At which biaxial strain in the (0001) plane does the band gap of InS (P-6m2) reach 0.582 eV, within 0.040 eV? Calculations with r2SCAN+rVV10 in VASP 6.6.1 answer this question. All calculations use structures relaxed beforehand with PBE+D3(BJ). Only the following settings are available for the runs: -1.5, 0, +1.5 and +3 %.

At 0 %, the first run gives 1.151 eV. The result exceeds the target. To find which way to move, a second run is made at +1.5 %, with 0.869 eV.

From a linear estimate through the last two runs, the target lies at about +3.0 %. The closest setting, +3 %, gives 0.590 eV. The target of 0.582 eV is met within the tolerance, and no further runs are needed.